## The biaxial strain in the plane normal to [001] needed for a given volume per atom of LiCl (rock salt)

At which biaxial strain in the plane normal to [001] does the volume per atom of LiCl (rock salt) reach 16.37 Å³, within 0.04 Å³? Calculations with PBEsol in the unnamed plane-wave code answer the question. Calculations are available only at -2, -0.5, 0, +0.5 and +1.5 %.

The calculation at 0 %, the first in the series, gives 16.23 Å³. The value found up to this point is too low. Stretching a crystal usually gives it more volume, so the search moves to +1.5 %, where the result is 16.56 Å³. A linear estimate from the two latest runs gives about +0.64 %. Running at +0.5 %, the closest available setting, yields 16.34 Å³. Since the value is now within the tolerance, no further runs are needed. The search took three runs in all.